**Tuning SrTiO3 (P6_3/mmc) to a wanted minimum direct gap by varying the biaxial strain in the (0001) plane**

To find the biaxial strain in the (0001) plane that brings the minimum direct gap of SrTiO3 (P6_3/mmc) to 1.59 eV (within 0.01 eV), I ran a series of LDA calculations with VASP. The crystal structures were relaxed beforehand with PBEsol, not with the method used for these values. You can't pick an arbitrary value here. Runs are possible only at 0, +1.2, +2.4 and +3.6 %.

At +3.6 % the result is 1.52 eV. Too low on the first try, and that try was already at one end of the range. So the remaining candidates all lie on one side, and the next run uses +1.2 %, giving 1.66 eV. Drawing a straight line through the last two points puts the target near +2.4 %. The closest setting I can use is +2.4 %, and it gives 1.59 eV. That is within the tolerance, so the search stops here.